The question here is at which biaxial strain in the (0001) plane the minimum direct gap of GeBi3SbTe7 (P3m1) reaches 0.44 eV, within 0.01 eV. We answer it with r2SCAN calculations in VASP. Before these calculations, all structures were relaxed with rev-vdW-DF2. The available settings are limited to -3, -1.5, 0, +1.5 and +3 %.

The first run, at 0 %, gives 0.51 eV.

Too high so far. To see which way the value moves, we make a second run at +1.5 %, which gives 0.44 eV. The result is close enough to the target, so we are done after two runs.